### Screening films that contain oxygen by electron affinity

Among 12 films that contain oxygen, I looked for one with an electron affinity of 3.0 eV, within 0.1 eV, calculating one at a time with PBE in CP2K.

I have listed the band gap for every candidate below, as known from earlier calculations.

| candidate | crystal structure | film | band gap (eV) |
|---|---|---|---|
| Y2ScNbO7(010) | Cm | 9.6 Å | 3.720 |
| TaVO5(010) | P2_1/m | 5.6 Å | 1.989 |
| TaAlO4(110) | I4_1md | 6.9 Å | 3.453 |
| Al2Ge2O7(001) | C2/c | 4.6 Å | 3.279 |
| YTaO4(100) | I-4m2 | 4.0 Å | 4.421 |
| ZrSiO4(001) | I4_1/a | 8.0 Å | 3.999 |
| Sr2ZnWO6(010) | P2_1/c | 11.2 Å | 2.377 |
| HfO2(001) | I4_1/amd | 13.2 Å | 3.404 |
| HfTiO4(100) | C2 | 9.7 Å | 3.022 |
| LaScO3(001) | Pnma | 8.6 Å | 3.483 |
| PbCO3(001) | Pnma | 8.6 Å | 3.140 |
| ScNbO4(001) | I4_1/a | 10.6 Å | 3.278 |

To choose, I relied on what earlier results show for films that contain oxygen: where the band gap is larger, the electron affinity is mostly smaller.

1. The first candidate was ScNbO4(001), and its electron affinity came out as 4.4 eV.
2. Since the result was too high, I moved to a crystal with a larger band gap, YTaO4(100) (4.421 eV), and got 2.6 eV.
3. A straight line through the last two results puts the target at a band gap of about 4.167 eV. Of the candidates left, ZrSiO4(001) comes nearest (3.999 eV), and it gave 3.5 eV.

The search has come to an end without a match. Going by the results so far and the rule that guided the search, the crystal we want should have a band gap between 3.999 eV and 4.421 eV, but none of the untried candidates falls in that range. The closest I got was YTaO4(100), at 2.6 eV.